Question: which of 12 crystals of the Cu3Au type reaches a heat capacity at 300 K of 25.18 J/(K·mol of atoms), within 0.09 J/(K·mol of atoms)? Candidates are taken one by one and calculated with PET-OMAD-S in UPET. Below, the candidates are listed with their known mean atomic masses.

```
candidate  mean atomic mass (u)
TiAl3                      32.2
Au3Rh                     173.5
Ir3Ru                     169.4
ZrAl3                      43.0
Sr3Ca                      75.7
AgMo3                      98.9
InPd3                     108.5
LiCu3                      49.4
Pt3Rh                     172.0
Al3Rh                      46.0
HfAl3                      64.9
SrBi3                     178.6
```

To choose among the candidates, we use what earlier results show for crystals of the Cu3Au type: a higher mean atomic mass mostly comes with a higher heat capacity at 300 K.

First calculated: Al3Rh, giving 23.08 J/(K·mol of atoms).

Below the target. Next is Ir3Ru, with a mean atomic mass of 169.4 u, which is higher. The calculation gives 24.09 J/(K·mol of atoms).

The value falls short, so the next choice is SrBi3, with a higher mean atomic mass of 178.6 u. It comes out at 25.98 J/(K·mol of atoms).

From the last two results, a straight line meets the target at a mean atomic mass of roughly 174.7 u. Among those left, Au3Rh is nearest with 173.5 u, and its result is 25.12 J/(K·mol of atoms).

This crystal is the one that was looked for, so the search stops here.